### Biaxial strain in the (110) plane required for a target volume per atom in BaSrZrNbO6 (F-43m)

The aim is to find the biaxial strain in the (110) plane at which BaSrZrNbO6 (F-43m) has a volume per atom of 13.88 Å³, to within 0.02 Å³. Calculations were performed with PBEsol using GPAW. The search is restricted to the computed settings, namely -0.8, 0, +0.8 and +1.6 %.

The search begins at 0 %, where the result is 13.76 Å³. As stretching a crystal usually gives it more volume, and the value obtained so far was too low, the search continued with +0.8 %. The result was 13.89 Å³.

This is within the tolerance, and the search ends here. By interpolation between runs, the setting for exactly 13.88 Å³ is about +0.738 %.